At which biaxial strain in the (010) plane does the in-plane stress of AlIn2As3 (Cc) reach −2.57 GPa, within 0.20 GPa? To answer this I ran calculations with PBEsol in VASP. As it stands, we can compute results at -2, -1, +1 and +2 % and at no other settings.

The starting point was −1 %, where the result was −1.21 GPa.

It is known that more stretching needs more tensile stress. As the value was too high, the next run used −2 %, and the result was −2.44 GPa. As this is within the tolerance, no further runs were needed. The search took two runs in total.